The task is to find one of 13 crystals that contain vanadium whose density is 5.30 g/cm³, within 0.20 g/cm³. The density is obtained from calculations with PBEsol in VASP 6.6.1, made for a single candidate at a time. The table below lists the mean atomic mass, already known, for each of the candidates.

\begin{tabular}{lrr}
\hline
candidate & structure & mean atomic mass (u) \\
\hline
Zr4HfVN6 & Pm & 57 \\
BiVO4 & P4/nbm & 54 \\
HfV3O8 & Pmmm & 38 \\
ZrVCN & P3m1 & 42 \\
VFeNi6 & Fm-3m & 57 \\
V5Ir & Cmmm & 74 \\
HfVNi4 & Pmmn & 77 \\
VSn2 & P6\_422 & 96 \\
VCo2Sn & Heusler & 72 \\
VGaCo2 & Pm-3m & 60 \\
Ti3V2WSi2 & Pm & 61 \\
HfV & WC type & 115 \\
V3Al2N & P4\_132 & 37 \\
\hline
\end{tabular}

For crystals that contain vanadium, earlier results suggest a simple guide: a higher mean atomic mass usually comes with a higher density. The choice of candidates follows this rule.

The search starts with HfV, and the result is 10.75 g/cm³. Since the result exceeds the target, we turn to a lower mean atomic mass and take ZrVCN, with 42 u, which gives 6.59 g/cm³. This is too high, so a crystal with a lower mean atomic mass comes next: V3Al2N, whose mean atomic mass is 37 u. It gives 5.19 g/cm³. The value lies within the tolerance, so this is the crystal the search was meant to find.